Searching among crystals of space group I422 for a target Young's modulus

The aim is to find which of 11 crystals of space group I422 has a Young's modulus of 173.64 GPa within 5.00 GPa. Calculations with MACE-MPA-0 in MACE treat the candidates one after the other.

For each candidate, the volume per atom is known from earlier calculations, as the following table shows.

```
candidate  volume per atom (Å³)
In4CuAg                  21.775
Al4NiPt                  15.208
Al4CuAg                  16.441
Al4CuIr                  15.345
SrCaO4                   13.089
LiIn4Cu                  21.070
In4NiAg                  20.947
Al4CuRu                  15.371
MnFeGe4                  15.036
MnFeSi4                  12.547
ZnAl4Ni                  15.002
```

The choice of candidates follows a trend seen in earlier results for crystals of space group I422. In these, a larger volume per atom usually comes with a lower Young's modulus. The first candidate is Al4CuAg, whose Young's modulus comes out at 70.08 GPa. The value falls short of the target. We therefore choose MnFeSi4, whose volume per atom is smaller at 12.547 Å³, and obtain 176.87 GPa. This makes it the crystal sought, and the search stops here.